Screening crystals that contain strontium for a specified effective hole mass

Among 9 crystals that contain strontium, we seek an effective hole mass of 0.56 mₑ, allowing a deviation of 0.08 mₑ. Calculations with PBEsol in VASP 6.6.1 proceed one candidate at a time.

The starting point is the band gap of each candidate, which earlier calculations supply as follows.

```
candidate   structure  band gap (eV)
SrHfO3         I4/mcm          4.073
Sr2SnS4          Ama2          2.467
BaSrLi2Br6     P4/mmm          3.174
Ba3SrF8         Pm-3m          6.517
SrMg2Bi2        P-3m1          0.512
Sr6AlInN6         P-6          0.434
SrAg2Te2        P-3m1          0.811
Sr3Ti2O7       I4/mmm          1.892
SrCaMg4Sb4       C2/m          0.775
```

Earlier results for crystals that contain strontium show that those with a larger band gap mostly have a larger effective hole mass. This guides the choice of candidates. A first calculation, for SrMg2Bi2, returns 0.09 mₑ. This result is too low, so we turn to a crystal with a larger band gap: Sr3Ti2O7, whose band gap is 1.892 eV. It gives 1.34 mₑ. A linear estimate from the last two results places the target near a band gap of 1.031 eV. We take SrAg2Te2, the closest of those left at 0.811 eV, and obtain 0.18 mₑ. After three runs, the search ends without a match. The results so far, together with the rule that guides the search, place the wanted crystal at a band gap between 0.811 eV and 1.892 eV, but none of the untried candidates falls in that range. The closest result belongs to SrAg2Te2, at 0.18 mₑ.